At what strain along [001] under uniaxial stress does the minimum direct gap of WSnO5 (Pm) reach 0.831 eV, within 0.007 eV? Calculations with PBEsol in VASP answer this. The choice of setting is limited to 0, +1.2, +2.4 and +3.6 %.

The first setting tried is 0 %. It yields 0.874 eV. The result is too high, and the first run sat at the edge of the range. So only one direction is left. Running +1.2 % gives 0.829 eV. This is within the tolerance. The search ends.